The task is to pick from 9 crystals of space group P-4 the one whose band gap is 2.23 eV, to within 0.20 eV. Each candidate in turn is calculated with r2SCAN, using VASP. Before these calculations, each structure was relaxed with PBEsol. We already have the mean atomic mass for all candidates. The table lists it.

| candidate | mean atomic mass (u) |
|---|---|
| AlGa8InAs10 | 72.4 |
| Sr3CaHf2Sn2O12 | 54.5 |
| TiSi3O8 | 21.7 |
| SrCa3Hf2Sn2O12 | 49.7 |
| Ti3SnSe8 | 74.5 |
| AlAgSeS | 61.5 |
| Ti3SnS8 | 43.2 |
| Ti3SnO8 | 32.5 |
| Ti3SnTe8 | 106.9 |

Earlier results on crystals of space group P-4 show mean atomic mass and band gap moving in opposite directions in most cases. So a higher mean atomic mass points to a smaller band gap.

First comes Ti3SnSe8, with a result of 1.15 eV.

Since the value is too low, the next candidate has a lower mean atomic mass. That is AlAgSeS, with 61.5 u. Its result is 2.12 eV.

So this crystal is the one. The search took two runs.